# Mean nearest-neighbour distance of InP (zinc blende) as a function of strain along [110] under uniaxial stress

Which strain along [110] under uniaxial stress brings the mean nearest-neighbour distance of InP (zinc blende) to 2.5664 Å? We accept results within 0.0010 Å. Each run is done with UPET at the PET-OMat-S level. Runs are only possible at -3, -2, -1 and 0 %.

At −3 %, the first calculation gives 2.5602 Å. So far the result is too low. From physics, stretching a crystal usually moves its atoms apart. The next setting is chosen on the side this points to. −1 % gives 2.5735 Å.

Drawing a straight line through the last two results gives about −2.1 %. The next run is at −2 %, the nearest option. The result is 2.5667 Å. That is within the tolerance of the target. The search ends here.